Using PBE in the unnamed plane-wave code, we calculate the volume per atom of one candidate after another from 15 crystals that contain indium until one comes within 0.7 Å³ of 19.0 Å³.

The mean atomic mass of each candidate is known already. The values are these:

| candidate | mean atomic mass (u) |
|---|---|
| In2P (P6/mmm) | 87 |
| InP (Pm-3m) | 73 |
| GaIn5P6 (P4/mmm) | 69 |
| In5P3 (Pm-3m) | 83 |
| In2BiSb (P-4m2) | 140 |
| GaIn2P3 (I-4m2) | 65 |
| HfIn4SiO6 (Cm) | 63 |
| GaInAs2 (P-4m2) | 84 |
| ZrZn6In3N5O5 (P1) | 49 |
| Ga3InAsP (P6mm) | 72 |
| La2In8Rh (P4/mmm) | 118 |
| In3H (Cu3Au type) | 86 |
| In3P (R-3m) | 94 |
| InSb (P6/mmm) | 118 |
| In3P (Cmmm) | 94 |

Within crystals that contain indium, earlier calculations suggest that a higher mean atomic mass usually comes with a larger volume per atom. That tendency guides which candidate is tried next. Starting with La2In8Rh, we obtain a volume per atom of 25.8 Å³. Since the value exceeds the target, the next candidate should have a lower mean atomic mass. This is In3P (R-3m), at 94 u, which yields 35.7 Å³. This goes against the rule of thumb: In3P (R-3m) lies further from the target than before. Mean atomic mass is therefore not all that matters, and we carry on. Since the value exceeds the target, the next candidate should have a lower mean atomic mass. This is ZrZn6In3N5O5, at 49 u, which yields 14.0 Å³. From the last two results, a straight line suggests a mean atomic mass of about 59 u. The remaining candidate closest to this is HfIn4SiO6 (63 u), giving 18.9 Å³. Since this agrees with 19.0 Å³, the crystal sought has been found, after four runs.